# Selecting from crystals that contain fluorine by band gap

Task: among 10 crystals that contain fluorine, identify one whose band gap is 6.1 eV to within 0.3 eV. The band gap is obtained with PBEsol calculations in ABINIT 10.8.3, one crystal at a time.

For reference, earlier calculations provide the volume per atom of every candidate:

\begin{tabular}{lrr}
\hline
candidate & structure & volume per atom (Å³) \\
\hline
NaMgF3 & Pnma & 11.4 \\
MgF2 & fluorite & 10.1 \\
NaF & rock salt & 12.4 \\
RbWN2F & P4/mmm & 13.4 \\
Ba2IClF2 & P4mm & 26.5 \\
Rb2CrF6 & Fm-3m & 17.2 \\
K2BiSbF12 & Cmmm & 17.6 \\
Rb2NaAlF6 & Fm-3m & 14.4 \\
AlF3 & ReO3 type & 11.7 \\
Ba4I2BrClF4 & I4mm & 26.7 \\
\hline
\end{tabular}

Earlier results for crystals that contain fluorine show that those with a larger volume per atom mostly have a smaller band gap. This guides the choice.

The first candidate is K2BiSbF12. Its band gap comes out at 3.2 eV. Below target, so the next candidate has a smaller volume per atom. This is AlF3, at 11.7 Å³, giving 7.6 eV. The linear estimate for the volume per atom is about 13.7 Å³. The nearest candidate left is RbWN2F (13.4 Å³), giving 0.0 eV. Linearly, the target corresponds to a volume per atom of about 12.0 Å³. Among the remaining crystals, NaF, with 12.4 Å³, is nearest. It gives 6.2 eV. The result agrees with the target of 6.1 eV within the tolerance, so this is the crystal sought.